Zr4Co7Ge6 (Im-3m): finding the strain along [001] under uniaxial stress that gives a wanted uniaxial stress

At what strain along [001] under uniaxial stress does the uniaxial stress of Zr4Co7Ge6 (Im-3m) reach 2.9 GPa, within 0.7 GPa? Calculations with PBE in VASP were used to find out. Bear in mind that we can only look at -3, -1.5, +1.5 and +3 %, since those are the settings for which runs can be done here.

A first calculation at −3 % yields −7.1 GPa. The value so far is too low. Since more stretching needs more tensile stress, the next setting to try is +1.5 %, which gives 3.1 GPa. The search is finished: the result lies within the tolerance, reached in two runs. An interpolation between the runs puts the point where the value equals 2.9 GPa at about +1.41 %.